# Identifying a crystal with the required elastic constant C11 among crystals of space group P-6m2 that contain palladium

The aim is to identify which of 11 crystals of space group P-6m2 that contain palladium has an elastic constant C11 of 141 GPa, within 8 GPa. The elastic constant C11 is calculated for one candidate at a time, using SevenNet-l3i5 in SevenNet. Values of the formation energy from earlier calculations are available for each candidate and are shown in the table below.

```json
[
  {"candidate": "EuAl9CoPd", "formation energy (eV/atom)": -0.4416},
  {"candidate": "Pd2IrRuGe2", "formation energy (eV/atom)": -0.1883},
  {"candidate": "Ni2Pd", "formation energy (eV/atom)": 0.0696},
  {"candidate": "Pd4GePb", "formation energy (eV/atom)": -0.3067},
  {"candidate": "TiPd4Ge", "formation energy (eV/atom)": -0.5549},
  {"candidate": "Zn2AgAuPd2", "formation energy (eV/atom)": -0.2982},
  {"candidate": "Ti6PdIr", "formation energy (eV/atom)": -0.4102},
  {"candidate": "EuAl9NiPd", "formation energy (eV/atom)": -0.4198},
  {"candidate": "Ni5Pd", "formation energy (eV/atom)": 0.0513},
  {"candidate": "PdPt5", "formation energy (eV/atom)": 0.0142},
  {"candidate": "HfPd4Ge", "formation energy (eV/atom)": -0.6208}
]
```

Among crystals of space group P-6m2 that contain palladium, a higher formation energy has mostly been found together with a higher elastic constant C11 in earlier results, and the search is directed accordingly.

The first candidate is EuAl9CoPd, whose elastic constant C11 comes out as 123 GPa. Since the result falls short of the target, the next candidate should have a higher formation energy. Ti6PdIr, at -0.4102 eV/atom, is selected and yields 140 GPa. The value agrees with the target of 141 GPa within the tolerance, so this crystal is the one being looked for.